Which thickness of a film with (110) faces gives BeSiAs2 (I-42d) an electron affinity of 4.455 eV, within 0.006 eV? Runs with HSE06@PBE in GPAW 26.7.0 settle it. Before these calculations, each structure was relaxed with r2SCAN. Runs are possible only at the following settings: 3.8, 7.5, 11.3 and 15.1 Å.

The first run, at 15.1 Å, gives 4.470 eV. Starting at the extreme setting left a value that is too high. Every remaining setting lies on one side. The next run uses 7.5 Å and gives 4.415 eV.

The target lies between the results at 7.5 Å and 15.1 Å. The next run, at 11.3 Å between them, gives 4.454 eV. That result is close enough to 4.455 eV. The search stops after three runs.